### Searching crystals of two elements for a wanted band gap

The task: among 9 crystals of two elements, find one whose band gap is 10.0 eV, within 0.3 eV. We run GLLB-SC in GPAW for one crystal at a time. The structures used here come from an earlier relaxation with LDA. Each candidate comes with a known mean atomic mass, listed here:

```
candidate,structure,mean atomic mass (u)
SiO2,P3_121,20.0
SiO2,P4_2/mnm,20.0
SiGe,P3m1,50.4
GeO2,P4_2/mnm,34.9
K2S,P6_3/mmc,36.8
GeO2,P3_121,34.9
BP,zinc blende,20.9
SnO2,P3_121,50.2
GaAs,wurtzite,72.3
```

Earlier results for crystals of two elements show that those with a higher mean atomic mass mostly have a smaller band gap. We use this to guide the choice.

1. First candidate: SiGe. Its band gap is 0.7 eV.
2. That is too low. So next we pick a crystal with a lower mean atomic mass: SiO2 (P3_121), at 20.0 u. It gives 10.0 eV.

This is the crystal we were looking for.